The goal is a basal-plane product of resistivity and mean free path of 4.16 ×10⁻¹⁶ Ω m², within 0.50 ×10⁻¹⁶ Ω m². The candidates are 8 crystals of two elements. We compute them one by one using PBE in VASP 6.6.1. The table below lists the volume per atom for each candidate. These values come from earlier calculations.

| candidate | structure | volume per atom (Å³) |
|---|---|---|
| Co2Cu | I4/mmm | 11.29 |
| ZrP2 | P6/mmm | 16.46 |
| LiBi | P4/mmm | 24.06 |
| TiAs | NiAs type | 17.79 |
| FeNi | P3m1 | 11.34 |
| Au5Mo | P-3m1 | 17.60 |
| TiAl4 | R-3m | 16.70 |
| PtIr | P4/mmm | 15.05 |

Among crystals of two elements, earlier results link the two properties. A larger volume per atom mostly comes with a larger basal-plane product of resistivity and mean free path. That guides the next choice.

1. Take TiAl4 first. It gives 7.93 ×10⁻¹⁶ Ω m².
2. That is too high. So we want a crystal whose volume per atom is smaller. We take PtIr, with a volume per atom of 15.05 Å³. It gives 4.27 ×10⁻¹⁶ Ω m².

That result falls inside the tolerance. The search ends here with this crystal, after two runs.